Biaxial strain in the (001) plane as a means of setting the volume per atom of MnPbO4 (Cmmm)

Calculations with PET-OMat-S in UPET are used to locate the biaxial strain in the (001) plane at which the volume per atom of MnPbO4 (Cmmm) reaches 12.481 Å³ to within 0.040 Å³. Runs are limited to -1.5, 0, +1.5 and +3 %, and no intermediate settings are available.

The initial calculation at 0 % yields 12.221 Å³. So far the value is too low. It is known that stretching a crystal usually gives it more volume. The search therefore moves to +3 %, which gives 12.755 Å³.

A linear estimate from the last two results places the target near +1.5 %. We therefore run at +1.5 %, the closest available setting, and obtain 12.481 Å³. With this, the target of 12.481 Å³ is met within the tolerance, and the search stops here.